A series of LDA calculations with SIESTA was used to identify the strain along [100] under uniaxial stress at which the uniaxial stress of TiAg (P4/nmm) comes to −2.068 GPa, within 0.200 GPa. Calculations are available only at the following settings: -1.5, -0.75, +0.75 and +1.5 %.

An initial calculation at +0.75 % yields 1.071 GPa.

Because more stretching needs more tensile stress, a value that is too high indicates on which side the target lies. The next run was therefore made at −1.5 % and yielded −2.040 GPa.

This agrees with the target of −2.068 GPa within the tolerance, and the search ends after two runs.